The maximum zone-centre phonon frequency without LO shift of GaRu (CsCl type) should come to 226.6 cm⁻¹, within 0.9 cm⁻¹. Calculations in UPET with PET-OMAD-S show at which biaxial strain in the (001) plane this happens. Runs are possible only at -1.5, -0.75, 0, +0.75 and +1.5 %.

The first try uses 0 % and yields 221.2 cm⁻¹. The value lies below the target, and a single point gives no direction. We therefore try −1.5 % and get 232.9 cm⁻¹. By a straight line through the two latest runs, the target falls at about −0.69 %. The closest setting, −0.75 %, yields 227.1 cm⁻¹. The target of 226.6 cm⁻¹ is reached at −0.75 %, where the value is 227.1 cm⁻¹.